### Finding a crystal with a target minimum direct gap among crystals that contain cadmium

This search targets a minimum direct gap of 1.18 eV (within 0.10 eV) among 15 crystals that contain cadmium. I calculate candidates one by one with r2SCAN in VASP. The geometries come from an earlier relaxation with PBEsol, not from the method used for the properties.

Below, the candidates are listed with their mean atomic mass, which is already known.

```
candidate    structure  mean atomic mass (u)
Zn4CdSe5           R3m                    77
ZnCdSi2O6           R3                    33
CdSnO3             R-3                    56
ZnCdW2O8            P2                    56
Cd2TeS             R3m                    96
Zn3Cd2SeS4         R3m                    63
MgCdSe2         Pmn2_1                    74
Zn2Al2CdO6         R3m                    36
Rb2CdPbCl6      P4/mmm                    70
MgZnCd2Te4        P3m1                   103
CdP2O6           P-31m                    30
Sc2CdO4         spinel                    38
ScInCdO4           R3m                    48
CdPb3S4           R-3m                   108
MgCd4Te3Se2       Imm2                   101
```

In earlier results for crystals that contain cadmium, candidates with a higher mean atomic mass mostly showed a smaller minimum direct gap. I choose the next candidate accordingly. I start with Sc2CdO4, whose minimum direct gap comes out as 3.44 eV. Since the value is too high, the next candidate should have a higher mean atomic mass. I take Cd2TeS (96 u), which yields 0.49 eV. A straight line through the last two results puts the target at a mean atomic mass of about 82 u. Of the remaining candidates, Zn4CdSe5 (77 u) comes closest and gives 1.45 eV. I stopped the search once no untried candidate remained with mean atomic mass between 77 u and 96 u, the range implied by my results and by the search rule. In total I made three runs. The closest I came was Zn4CdSe5's 1.45 eV.